### Search over pressure for a target band gap of Li8HfO6 (R-3)

The question addressed is at which pressure the band gap of Li8HfO6 (R-3) reaches 5.44 eV, within 0.01 eV. This is answered by WC calculations in FLEUR MaX-R8.1. Relaxation of the crystal structures was carried out earlier with PBEsol. Runs are possible at 0, 3, 6, 9 and 12 GPa and at no other settings.

A first run was made at 0 GPa, giving 5.38 eV.

As the value from the first run, made at the edge of the available settings, was too low, only settings on one side are left to be considered. The run with 6 GPa gives 5.48 eV.

A linear estimate from the last two runs places the target near 3.6 GPa. The closest available setting is 3 GPa, where 5.43 eV was obtained.

The value is accepted, since it falls within the tolerance of the target. The search ends after three runs.

All completed runs are given in the following table, listed in the order in which they were made.

```
pressure (GPa),band gap (eV)
0,5.38
6,5.48
3,5.43
```